The target is a band gap of 4.066 eV for BaMoO4 (I4_1/a), within 0.006 eV. The setting to vary is biaxial strain in the (001) plane. Each run uses PBEsol in SIESTA 5.4.2. The crystal structures were relaxed beforehand with HSE06. The settings at which a calculation may be performed are restricted to -3, -1.5, 0, +1.5 and +3 %.

The first run is at 0 %. It gives 4.090 eV. The value is too high. With one run, the direction is open. A second run at -1.5 % yields 4.127 eV. Draw a straight line through the last two results. It meets the target near +1.0 %. The closest setting is +1.5 %, which gives 4.064 eV. The value is close enough to the target. No further runs are needed.